For 12 films that contain silicon, the question is which one has a work function of 3.160 eV, give or take 0.040 eV. The work function of each candidate is calculated in turn with r2SCAN in VASP. From earlier calculations, the candidates have the following values of the mean nearest-neighbour distance.

| candidate | crystal structure | film | mean nearest-neighbour distance (Å) |
|---|---|---|---|
| NiRuSi(10-10) | P-62m | 17.3 Å | 2.398 |
| VWSi4(010) | Cmmm | 7.8 Å | 2.491 |
| Mo2SiC(100) | Pmn2_1 | 8.9 Å | 2.118 |
| ZrSiS(100) | P4/nmm | 16.0 Å | 2.577 |
| NiPdSiGe(010) | Pmc2_1 | 5.9 Å | 2.342 |
| Co2NiSi6(100) | I4/mmm | 7.5 Å | 2.293 |
| BaAlSi(11-20) | P-6m2 | 10.7 Å | 2.811 |
| Co3Ni2Si10(100) | C2/m | 10.9 Å | 2.271 |
| Ti2SiGe(010) | C2/m | 9.1 Å | 2.612 |
| W2MoSi4Ge2(100) | Fmm2 | 4.6 Å | 2.538 |
| HfSi(001) | Pnma | 7.8 Å | 2.540 |
| HfTa2Si6(001) | C222 | 6.6 Å | 2.566 |

For films that contain silicon, earlier results suggest that the work function is mostly smaller where the mean nearest-neighbour distance is larger. Candidates are chosen with this in mind.

Starting with VWSi4(010), the calculation gives 4.405 eV. With the result too high, BaAlSi(11-20) follows, having a larger mean nearest-neighbour distance of 2.811 Å. It gives 3.151 eV. The search ends here, since this crystal meets the target of 3.160 eV.